At which thickness of a film with (001) faces does the band gap of LiAlO2 (P4_12_12) reach 3.781 eV, within 0.020 eV? We answer this with calculations using PBEsol in Quantum ESPRESSO. Runs are available at 4.7, 7.8, 11 and 14.1 Å and at no other settings.

Starting at 14.1 Å, the calculation returns 3.892 eV. The value from the first run, made at the end of the range, is too high. The remaining settings all lie on one side, so 11 Å comes next. It yields 3.857 eV.

We moved in the right direction, just not far enough. At 7.8 Å we get 3.774 eV. This lies within the tolerance, so we are done.